**Finding the pressure that gives Cu (hcp) a chosen mean nearest-neighbour distance**

My aim was to find the pressure for which the mean nearest-neighbour distance of Cu (hcp) comes to 2.503 Å with an accuracy of 0.002 Å. I did this with PBEsol in GPAW 26.7.0. Only 0, 3, 6 and 9 GPa could be used as settings in my runs.

The first calculation was at 0 GPa, and the result was 2.531 Å.
Because pressure usually brings the atoms closer together, and my value was too high, I tried 6 GPa next and obtained 2.502 Å.
That is close enough to the target of 2.503 Å, and the search ended after two runs.
From an interpolation between the runs, 2.503 Å itself would be reached at about 5.79 GPa.